The task was to find, among 17 crystals of four elements, one whose minimum direct gap was 1.551 eV within 0.100 eV. Candidates were calculated one at a time with r2SCAN+rVV10 in VASP. The table below lists the mean nearest-neighbour distance of each candidate from earlier calculations.

```json
[
  {"candidate": "Mo4Te4Se3S", "structure": "Cm", "mean nearest-neighbour distance (Å)": 2.565},
  {"candidate": "ZrTiPb2O6", "structure": "P4/mmm", "mean nearest-neighbour distance (Å)": 2.144},
  {"candidate": "GaInTeSe", "structure": "P-3m1", "mean nearest-neighbour distance (Å)": 2.625},
  {"candidate": "NbTl3P2Cl2", "structure": "Fmm2", "mean nearest-neighbour distance (Å)": 2.592},
  {"candidate": "HfSnSe2S2", "structure": "P3m1", "mean nearest-neighbour distance (Å)": 2.603},
  {"candidate": "LaMgNO", "structure": "P4/mmm", "mean nearest-neighbour distance (Å)": 2.335},
  {"candidate": "Al2Ga2B3As7", "structure": "I-4m2", "mean nearest-neighbour distance (Å)": 2.250},
  {"candidate": "Ga4Tl4Se7S", "structure": "Pm", "mean nearest-neighbour distance (Å)": 2.508},
  {"candidate": "H2C4SN", "structure": "P2_1/c", "mean nearest-neighbour distance (Å)": 1.266},
  {"candidate": "GeSnPb2F8", "structure": "P4mm", "mean nearest-neighbour distance (Å)": 2.228},
  {"candidate": "AlBAsN", "structure": "P-6m2", "mean nearest-neighbour distance (Å)": 1.874},
  {"candidate": "YScAlN3", "structure": "P3m1", "mean nearest-neighbour distance (Å)": 2.217},
  {"candidate": "Ga2In2AsP3", "structure": "Pm", "mean nearest-neighbour distance (Å)": 2.427},
  {"candidate": "Al2GaSbAs2", "structure": "P3m1", "mean nearest-neighbour distance (Å)": 2.486},
  {"candidate": "ScTaSn2O6", "structure": "Pmm2", "mean nearest-neighbour distance (Å)": 2.001},
  {"candidate": "GeBi4Te6S", "structure": "P-3m1", "mean nearest-neighbour distance (Å)": 3.024},
  {"candidate": "Mg2ZnSn3O6", "structure": "Pm", "mean nearest-neighbour distance (Å)": 2.030}
]
```

Earlier results for crystals of four elements showed that those with a larger mean nearest-neighbour distance mostly had a smaller minimum direct gap, and this guided the choice. The minimum direct gap of Ga2In2AsP3, the first candidate, was 0.669 eV. Too low: the next choice was Mg2ZnSn3O6, whose mean nearest-neighbour distance was smaller at 2.030 Å. The result was 1.619 eV. This was the crystal being looked for, and the search ended there.